From a set of 9 crystals of two elements, a crystal with a density of 5.764 g/cm³, allowing a deviation of 0.100 g/cm³, is to be found. Each candidate is calculated individually in VASP at the r2SCAN+D3(BJ) level. The candidates are listed below together with their mean atomic mass, which is known beforehand.

```
candidate     structure  mean atomic mass (u)
Te2Br      antifluorite                   112
CuO              P4/mmm                    40
In3As         ReO3 type                   105
TiS2          CdI2 type                    37
BeS         zinc blende                    21
TiAs        zinc blende                    61
MgI2          CdI2 type                    93
BaCu          rock salt                   100
H4C                  P1                     3
```

Candidates are selected using a trend found in earlier results for crystals of two elements: those with a higher mean atomic mass mostly have a higher density.

The calculation of BeS is carried out first and gives 2.391 g/cm³. A higher mean atomic mass is sought in the next candidate because the last result lies below the target. This leads to BaCu, with 100 u, which gives 4.738 g/cm³. This result is below the target, so a crystal with a higher mean atomic mass is taken next: Te2Br, whose mean atomic mass is 112 u. It gives 5.789 g/cm³. This is within the tolerance around the target of 5.764 g/cm³, so this crystal is the one sought. The search is ended after three runs.